The aim is to find the strain along [100] under uniaxial stress at which the density of Al4CuRu (C2/m) reaches 5.503 g/cm³, to within 0.005 g/cm³. This is answered with PBEsol calculations in VASP 6.6.1. The available runs are restricted to -3, -1.5, 0, +1.5 and +3 %.

At +3 %, the starting point, the result is 5.400 g/cm³. The value so far is too low. Since stretching a crystal usually lowers its density, the next setting lies on the side this indicates, and 0 % gives 5.447 g/cm³. On a linear estimate from the two most recent runs, the target lies near -3.6 %. A run at -3 %, the nearest available setting, gives 5.504 g/cm³. That lies within tolerance of the target of 5.503 g/cm³, and the search stops after three runs.